Using non-SCC DFTB in DFTB+ 25.1, we look for the biaxial strain in the (100) plane at which SiO2 (Cmcm) reaches a volume per atom of 17.902 Å³, allowing 0.008 Å³ either way. The available settings are -0.5, 0, +0.5 and +1 %, and no others can be run.

Starting at 0 %, we get 17.880 Å³.

That is too low, and from one run we cannot tell which way to go, so the second run is at +0.5 %. It gives 17.829 Å³.

That moved away from the target, so we switch to the other side and try -0.5 %. The result is 17.903 Å³.

With that, the result is inside the tolerance and no further runs are needed.